Selecting one of the crystals that contain hafnium by its band gap

A band gap of 3.949 eV, within 0.200 eV, is sought among 12 crystals that contain hafnium. Candidates are calculated one after another with PBE in CP2K. The crystal structures had been relaxed with LDA before these calculations. The table lists the candidates with their known mean atomic mass.

```json
[
  {"candidate": "Ba4Hf2TiPbO12", "structure": "I4/mmm", "mean atomic mass (u)": 67.67},
  {"candidate": "Hf2InAg", "structure": "P4mm", "mean atomic mass (u)": 144.92},
  {"candidate": "HfTiTaN3", "structure": "P3m1", "mean atomic mass (u)": 74.89},
  {"candidate": "Sr2ZrHfS6", "structure": "I4/m", "mean atomic mass (u)": 63.73},
  {"candidate": "ZrHf3Te2S2O4", "structure": "P1", "mean atomic mass (u)": 84.17},
  {"candidate": "Hf5Si3", "structure": "P6_3/mcm", "mean atomic mass (u)": 122.09},
  {"candidate": "ZrHfO4", "structure": "Pmmn", "mean atomic mass (u)": 55.62},
  {"candidate": "Hf2TiSiO8", "structure": "I-4m2", "mean atomic mass (u)": 46.74},
  {"candidate": "HfSiC2", "structure": "Pm", "mean atomic mass (u)": 57.65},
  {"candidate": "ScHf2NbO8", "structure": "Cmm2", "mean atomic mass (u)": 51.90},
  {"candidate": "SrCaHf2O6", "structure": "P4/mmm", "mean atomic mass (u)": 58.07},
  {"candidate": "ZrHfN2", "structure": "P-6m2", "mean atomic mass (u)": 74.43}
]
```

The search was guided by earlier results for crystals that contain hafnium. In these, the band gap is mostly smaller where the mean atomic mass is higher. The search begins with HfSiC2, which gives 0.269 eV. This is too low. A crystal with a lower mean atomic mass is next. This is Hf2TiSiO8, with a mean atomic mass of 46.74 u. It gives 3.878 eV. This crystal is the one sought. The search needed two runs in total.